This example shows how to search 9 films with (010) faces that contain phosphorus for an electron affinity of 3.42 eV, to within 0.03 eV, by calculating the electron affinity of one candidate at a time with HSE06@PBE in GPAW 26.7.0. Before these calculations, the crystal structures were relaxed with a different method, PBE. Earlier calculations provide the following values of the band gap for the candidates.

```
candidate,crystal structure,film,band gap (eV)
Al2GaP3(010),Cc,11.7 Å,1.92
Al2GaIn2P5(010),Cm,4.0 Å,2.73
Al5Ga5In5As9P6(010),–,"10 Å, P at the surface",1.45
Al3As2P(010),Imm2,12.0 Å,1.75
Al2GaInP4(010),Cm,4.0 Å,2.80
AlGa4P5(010),Imm2,9.7 Å,1.66
AlGa2P2N(010),–,"7 Å, P at the surface",2.55
Al2InAsP2(010),–,"12 Å, As at the surface",1.67
Ga3As2P(010),Imm2,6.0 Å,1.05
```

A helpful pattern from earlier results on films with (010) faces that contain phosphorus is that a larger band gap usually comes with a smaller electron affinity. We follow it when choosing.

First, Ga3As2P(010): the calculation gives 4.53 eV. Too high. Following the rule of thumb, we move to a larger band gap and try Al2GaIn2P5(010) (2.73 eV), which gives 3.40 eV. This is close enough, so this crystal is our answer after two runs.